The task is to find the share of Pt replaced by Pd that brings the lattice parameter c of PtSi (Pnma) to 5.985 Å, within 0.010 Å. Each run is a HISS calculation in the unnamed plane-wave code. Runs are available only at 0, 25, 50, 75 and 100 %.

At 0 %, the first run yields 5.909 Å. The search starts at the edge of the range of settings. That first value is already too low. So every remaining candidate lies on one side. Next comes 50 %. The result is 5.985 Å. The result is close enough to 5.985 Å. The search is complete after two runs.